## Adjusting biaxial strain in the (001) plane to reach a target in-plane stress in PtH4 (I4_1md)

The aim of this series is to determine at which biaxial strain in the (001) plane the in-plane stress of PtH4 (I4_1md) reaches 0.65 GPa, within 0.10 GPa. Calculations with PET-OMAD-S in UPET are used to answer this. The available settings are limited to -2, -1, +1 and +2 %, and calculations at intermediate values are not possible.

The initial run was made at -1 % and produced -0.81 GPa.

Because more stretching needs more tensile stress, a value that is too low indicates which side of the range to pursue. The run at +2 % was chosen on that basis and yields 1.19 GPa.

A straight line through the last two runs reaches the target at about +1.2 %. The nearest available setting is +1 %, which gave 0.61 GPa.

The tolerance is met, and the search is accordingly closed.